Searching among tantalum-doped crystals for a wanted maximum gap near the Fermi level

The goal is to find which of 10 tantalum-doped crystals has a maximum gap near the Fermi level of 3.66 eV, within 0.10 eV. The maximum gap near the Fermi level is calculated with PBEsol in the unnamed plane-wave code, one candidate at a time. We begin with known values. The following table gives the distance to the site's neighbours of each candidate from earlier calculations.

| candidate | crystal structure | defect | mean distance to neighbours (Å) |
|---|---|---|---|
| BaSrZr2O6 | I-42m | Ta-doped, cell of 40 atoms | 2.01 |
| Sr3V2O8 | R-3m | Ta-doped, cell of 26 atoms | 1.84 |
| Ba2ZrO4 | I4/mmm | Ta-doped, cell of 35 atoms | 2.01 |
| NbVO5 | Cm | Ta-doped, cell of 28 atoms | 1.99 |
| CaTiGeO5 | C2/c | Ta-doped, cell of 32 atoms | 1.98 |
| LaNbO4 | I4_1/a | Ta-doped, cell of 48 atoms | 1.87 |
| HfW2O8 | P-3m1 | Ta-doped, cell of 33 atoms | 1.85 |
| SrMoO4 | I4_1/a | Ta-doped, cell of 24 atoms | 1.86 |
| SnS2 | I4_1/amd | Ta-doped, cell of 24 atoms | 2.46 |
| Hf2AlPt2Sb | I-42d | Ta-doped, cell of 24 atoms | 2.92 |

Among tantalum-doped crystals, a larger distance to the site's neighbours mostly goes with a smaller maximum gap near the Fermi level. This is known from earlier results. It helps us choose the next candidate. For the first run, I chose Ta-doped CaTiGeO5. Its calculated maximum gap near the Fermi level is 3.03 eV. Since the value is too low, the search moves to a smaller distance to the site's neighbours. The next candidate is Ta-doped HfW2O8, with 1.85 Å. It gives 3.66 eV. This crystal meets the target. No further candidates need to be checked.